# Finding the share of Al replaced by Ga that gives SrAl4 (I4/mmm) a chosen density

This part searches for a value of the share of Al replaced by Ga that brings the density of SrAl4 (I4/mmm) to 3.998 g/cm³. Results within 0.200 g/cm³ count as a match. The method is PET-OMat-S, and the program is UPET. The calculations can only be done at 0, 25, 50, 75 and 100 %.

The first run, at 50 %, gives 4.353 g/cm³. This value is too high. One run does not show which way to go. So a second run is made at 0 %. It gives 2.909 g/cm³. The target is bracketed by the runs at 0 % and 50 %. A run in between, at 25 %, gives 3.542 g/cm³. The settings 25 % and 50 % are neighbours. The target of 3.998 g/cm³ lies between their results. Neither result is within the tolerance. The closest one is 50 %, with 4.353 g/cm³. A straight line between the two results reaches the target at about 39 %.